### Selection from films that contain sulfur on the basis of ionisation energy

We require a crystal, from 13 films that contain sulfur, whose ionisation energy is 5.86 eV (tolerance 0.09 eV). Each candidate is calculated in turn with GPAW 26.7.0 at the PBEsol level. The mean nearest-neighbour distance of each candidate is known from earlier calculations and is listed below.

```
candidate        crystal structure    film  mean nearest-neighbour distance (Å)
CdPbSeS(11-20)                 R3m   4.0 Å                               2.5697
Na3PS4(001)                  I-43m  10.4 Å                               2.3455
NaS(10-10)                   P-62m  11.0 Å                               2.4527
Hg2TeS(11-20)                 P3m1   6.6 Å                               2.5686
Ga2SeS2(010)                    Cc   6.6 Å                               2.2949
NaLiS2(010)                   C2/m  11.4 Å                               2.3860
Ga2GeS(110)                  I-42d  15.8 Å                               2.4165
Ge5Te4S(010)                    Cm   8.2 Å                               2.6746
Zn3TeSeS(11-20)               P3m1   4.0 Å                               2.3441
Cd2TeS(11-20)                  R3m   4.4 Å                               2.5233
BaPbS2(11-20)                 R-3m   6.5 Å                               2.9504
GeSnSeS(110)                Pmc2_1  11.7 Å                               2.4981
AlGaS3(010)                     Cm   5.4 Å                               2.2431
```

Past results for films that contain sulfur suggest that a larger mean nearest-neighbour distance mostly means a lower ionisation energy, and this is used to guide the search. Starting with GeSnSeS(110), the ionisation energy comes out at 4.89 eV. The value falls short of the target. We therefore moved to AlGaS3(010), whose mean nearest-neighbour distance is smaller at 2.2431 Å, and obtained 5.94 eV. This crystal fits the target, and the search stops here.